## Finding the pressure at which RbYS2 (R-3m) reaches a target mean nearest-neighbour distance

The target for RbYS2 (R-3m) is a mean nearest-neighbour distance of 2.867 Å, within 0.002 Å. The setting to find is the pressure, and PBEsol calculations in VASP 6.6.1 are used for it. Keep in mind that runs are restricted to 0, 0.5, 1 and 2 GPa.

At 0 GPa, the result is 2.877 Å. So far the result is too high. We know that pressure usually brings the atoms closer together. That points to 0.5 GPa, which gives 2.868 Å. That is within the tolerance, so the search stops here.